### The biaxial strain in the (0001) plane at which MgS (P3m1) reaches a target birefringence

For MgS (P3m1), we search for the biaxial strain in the (0001) plane that brings the birefringence to -0.0018. A result within 0.0006 counts as a match. The method is PBE, and the program is the unnamed code. The runs are limited to -1, 0, +1 and +2 %.

We start at +1 %. The result is 0.0020. This is above the target. We cannot yet tell which way to move. A second run at +2 % gives -0.0017. This is within the tolerance, and the search is finished.